We want to find the strain along [100] under uniaxial stress at which ScAlIn4N6 (Cm) has a density of 5.875 g/cm³, give or take 0.005 g/cm³. To find it, we run PET-MAD-S 1.6 calculations in UPET. The available settings are limited to -2, -1, 0, +1 and +2 %.

The first calculation is done at +2 %. It comes out at 5.851 g/cm³. Our current value is too low, and stretching a crystal usually lowers its density. The search therefore moves to 0 %, which gives 5.897 g/cm³. A straight line through the last two runs reaches the target at about +1.0 %. The nearest setting available is +1 %, which gives 5.873 g/cm³. This is close enough to the target, and no further runs are needed.